# Target minimum direct gap of Ag2Se (Pn-3m) by varying the pressure

At which pressure does the minimum direct gap of Ag2Se (Pn-3m) reach 1.56 eV, within 0.01 eV? Calculations with PBEsol+D3(BJ) in Quantum ESPRESSO 7.5 answer this. The calculations are limited to 0, 0.5, 1 and 1.5 GPa.

A first calculation at 0.5 GPa yields 1.53 eV. That is too low, and one run does not show which way to go, so a second run follows at 1.5 GPa. It gives 1.59 eV. A straight line through the last two runs reaches the target near 1.00 GPa. The nearest available setting, 1 GPa, gives 1.56 eV. This lies close enough to the target of 1.56 eV, and the search is complete after three runs.